Finding the pressure that gives PbTe (rock salt) the right volume per atom

This search looks for the pressure that brings the volume per atom of PbTe (rock salt) to 32.010 Å³, to within 0.070 Å³, using PBEsol in Quantum ESPRESSO. Because runs can only be performed at 0, 0.5, 1, 1.5 and 2 GPa, the question comes down to choosing among these settings.

The search begins at 1.5 GPa, where the result is 32.288 Å³.

So far the result is too high. Physics offers a guide here: pressure lowers the volume per atom. Following that hint, the next run uses 2 GPa and yields 31.984 Å³.

This result is close enough to the target of 32.010 Å³, and the search stops.

Between the runs, the value would hit exactly 32.010 Å³ at about 1.957 GPa.